Among 9 crystals with the rock-salt structure, we look for one whose minimum direct gap comes to 4.51 eV, allowing 0.08 eV either way. We calculate the minimum direct gap with r2SCAN+D4 in VASP, one crystal at a time. To guide the search, we can use the mean atomic mass, which is known for all candidates. Here it is:

| candidate | mean atomic mass (u) |
|---|---|
| LiF | 13.0 |
| RbBr | 82.7 |
| BaO | 76.7 |
| RbF | 52.2 |
| NaBr | 51.4 |
| NaI | 74.9 |
| KBr | 59.5 |
| RbCl | 60.5 |
| RbI | 106.2 |

Among crystals with the rock-salt structure, a higher mean atomic mass mostly goes together with a smaller minimum direct gap, as earlier results show. This gives us a useful hint for choosing the next candidate. We start with KBr, whose minimum direct gap comes out as 5.11 eV. Since the value exceeds the target, the next candidate should have a higher mean atomic mass. The calculation for RbCl, whose mean atomic mass is 60.5 u, gives 5.59 eV. Here the rule of thumb fails: RbCl takes us away from the target. The mean atomic mass is a useful guide, but not the only thing that counts. We go on to the next step. To bring the value down, a crystal with a higher mean atomic mass is needed. BaO, with a mean atomic mass of 76.7 u, gives 2.35 eV. If we draw a straight line through the last two results, it reaches the target at a mean atomic mass of roughly 65.9 u. The closest remaining candidate is NaI (74.9 u), which gives 4.53 eV. That is within the tolerance, which means we have found the crystal we wanted.